**Dependence of the minimum direct gap of K2BrCl (P4/mmm) on the biaxial strain in the (001) plane**

The question here is which biaxial strain in the (001) plane gives K2BrCl (P4/mmm) a minimum direct gap of 4.69 eV, within 0.01 eV. It is answered by a series of PBEsol calculations in the unnamed code. Calculations are available only at the settings -1, 0, +1 and +2 %.

At 0 %, the first calculation yields 4.65 eV. The first result falls short of the target. To learn which way the value changes, a second run is made at +1 %, and it yields 4.61 eV. The last two results, joined by a straight line, point to about -1.0 %. Since the nearest available setting is -1 %, the next run is made there. It gives 4.69 eV. Since this value is within the tolerance of the target value, no further runs are needed.

The following table summarizes every run in the order in which it was performed.

| strain (%) | minimum direct gap (eV) |
|---|---|
| 0 | 4.65 |
| 1 | 4.61 |
| -1 | 4.69 |